The aim is to find the pressure at which the effective hole mass of Y2Al5BN8 (P3m1) reaches 0.846 mₑ, within 0.005 mₑ. This is determined by a series of vdW-DF-C09 calculations in SIESTA. Structural relaxation was carried out beforehand with a different method, PBE. Within this study, a crystal can be evaluated at 0, 3, 6 and 9 GPa only.

At 0 GPa, the initial calculation yields 0.886 mₑ. The first run used the extreme setting, and the value it gave is too high. Only settings on one side of the range remain, so 6 GPa is tried next. It gives 0.821 mₑ. Drawing a straight line through the two most recent points, one expects the target at roughly 3.7 GPa. The run at 3 GPa, the nearest available setting, gives 0.849 mₑ. With this result inside the tolerance, the search is complete after three runs.